Matching a target ionisation energy within single layers

Which of these 10 single layers has an ionisation energy of 7.023 eV, within 0.100 eV? I calculate the ionisation energy one candidate at a time, with r2SCAN in VASP.

Each candidate's band gap, taken from earlier calculations, is shown below.

| candidate | band gap (eV) |
|---|---|
| BAs | 0.983 |
| BP | 1.098 |
| Mo2TeSe2S | 1.456 |
| BSb | 0.452 |
| VSeS | 0.591 |
| HfSn2Se6 | 0.665 |
| AlClO | 6.915 |
| SbBrO | 2.032 |
| TiS3 | 0.545 |
| YCl3 | 5.646 |

Previous results for single layers link band gap and ionisation energy. Those with a larger band gap mostly have a higher ionisation energy, and I choose on that basis.

YCl3 comes first. It gives 8.762 eV. That is above the target. Next is SbBrO, with a smaller band gap of 2.032 eV. Result: 7.001 eV. This crystal fits, which ends the search.